Finding the biaxial strain in the (0001) plane at which Mg2ZnO3 (P-3m1) reaches a set volume per atom

The question is at which biaxial strain in the (0001) plane the volume per atom of Mg2ZnO3 (P-3m1) comes to 11.009 Å³, within 0.020 Å³. The runs use PBEsol in the unnamed code. The choice of setting is limited to -1, 0, +1 and +2 %.

Run 1 is at 0 %. It gives 11.138 Å³. The value is too high. We know that stretching a crystal usually gives it more volume. So we move to -1 %. The result is 11.006 Å³. At -1 %, the result is 11.006 Å³. The target is met after two runs.